**Matching a wanted formation energy within crystals of four elements**

The task is to find a formation energy of −0.710 eV/atom, within 0.100 eV/atom, among 14 crystals of four elements. Candidates are calculated one at a time using PBEsol in GPAW 26.7.0.

Earlier calculations give the mean nearest-neighbour distance of each candidate:

```
candidate     structure  mean nearest-neighbour distance (Å)
CaMnC2O6            R-3                                1.487
Ba2Pd4Bi3As        I4mm                                2.813
GaCuSeS            P3m1                                2.308
Ba2GeSnF12         C2/m                                2.006
GaCuTeSe     I2_12_12_1                                2.458
Al3NiCuRh          Amm2                                2.515
TiAlCoCu           P4mm                                2.498
TiTaCo3Ru3        P-4m2                                2.609
Nb2CoNiSi2         R-3m                                2.386
CaMn2CdBi4         Pmm2                                2.971
TiTa2NbC4            Cm                                2.189
GaTlTeSe           P4mm                                3.048
ZrHf2SnO8         P-4m2                                2.056
In2CuAg3Au2        Pmm2                                2.791
```

In earlier results for crystals of four elements, the mean nearest-neighbour distance and the formation energy mostly rose together, with a larger mean nearest-neighbour distance matching a higher formation energy. This informs which candidate comes next.

The first result, for CaMn2CdBi4, is 0.022 eV/atom. This is too high, so the next candidate has a smaller mean nearest-neighbour distance: TiTaCo3Ru3, with 2.609 Å. It gives −0.223 eV/atom. From the last two results, a linear estimate points to a mean nearest-neighbour distance of roughly 1.889 Å. Among those left, Ba2GeSnF12 is closest with 2.006 Å. It returns −3.101 eV/atom. The straight line through the last two results reaches the target at a mean nearest-neighbour distance of about 2.507 Å. Next is Al3NiCuRh, whose mean nearest-neighbour distance of 2.515 Å is nearest, and the result is −0.655 eV/atom. That meets the target of −0.710 eV/atom within the tolerance. The search ends here, after four runs.